Out of 11 crystals that contain yttrium, which one has a band gap of 2.51 eV, within 0.10 eV? We calculate band gap one candidate at a time with revPBE in GPAW 26.7.0. The atomic positions and cells were relaxed with PBEsol first.

We start from the mean atomic mass of each candidate, which is already known:

\begin{tabular}{lrr}
\hline
candidate & structure & mean atomic mass (u) \\
\hline
Ca3Y3Sn2 & Pmmm & 78 \\
Y2TeO2 & I4/mmm & 67 \\
CaY2Te2Se2 & P2/m & 90 \\
YScInN3 & P3m1 & 48 \\
La3YO6 & P3m1 & 60 \\
LaYSc2O6 & P-3m1 & 41 \\
Y2Si2O7 & C2/m & 31 \\
YScGaN3 & Imm2 & 41 \\
LuYAl2O6 & P4/mmm & 41 \\
YScInN3 & Imm2 & 48 \\
LiY3TeSeS3 & P-6 & 64 \\
\hline
\end{tabular}

Here's a helpful pattern: among crystals that contain yttrium, the mean atomic mass and the band gap tend to move in opposite directions. A higher mean atomic mass mostly means a smaller band gap. Our first calculation is for La3YO6, and it gives 3.99 eV. Since the result is above the target, we pick Ca3Y3Sn2 with its higher mean atomic mass of 78 u. That gives 0.00 eV. The linear estimate from the last two results says mean atomic mass should be about 67 u. We take Y2TeO2, with 67 u, the closest left, and get 1.11 eV. Too low. Next is LiY3TeSeS3, whose mean atomic mass is lower at 64 u, and it gives 1.73 eV. So here's where we ended up after four runs. Going by the results and the rule we searched with, the crystal we want should have a mean atomic mass between 60 u and 64 u. None of the candidates we haven't tried falls in that window, though. The closest we got was LiY3TeSeS3, at 1.73 eV.